At which pressure does the density of YSc2Al2GaN6 (C2) reach 5.09 g/cm³, within 0.01 g/cm³? Calculations with PET-OMat-S+D3(BJ) in UPET answer this. No setting other than 0, 2, 4 and 6 GPa can be run.

At 6 GPa, the starting value is 5.19 g/cm³.

The value so far is too high. Since pressure raises the density, the next setting is 2 GPa, which gives 5.10 g/cm³.

This lies close enough to the target of 5.09 g/cm³, and the search is complete after two runs.